The question is which of 8 crystals of space group Pmc2_1 has a minimum direct gap of 0.48 eV, within 0.10 eV. We calculate the minimum direct gap one candidate at a time with LAK in VASP. We did not relax the structures in this step. That had already been done with PBE.

Here is the known mean atomic mass for every candidate.

| candidate | mean atomic mass (u) |
|---|---|
| GaInAs2 | 83.6 |
| ZnCdO2 | 52.4 |
| GaInP2 | 61.6 |
| HfSiO4 | 45.1 |
| TaSbO5 | 54.7 |
| TaNbO5 | 50.6 |
| GaInN2 | 53.1 |
| TaVO5 | 44.6 |

Within crystals of space group Pmc2_1, the minimum direct gap is mostly smaller when the mean atomic mass is higher, based on earlier results. We lean on that here.

The first candidate is TaNbO5, and its minimum direct gap comes out at 3.22 eV. Too high. Next is GaInAs2, whose mean atomic mass is higher at 83.6 u, and it gives 0.50 eV. This crystal fits the requirement, which wraps up the search after two runs.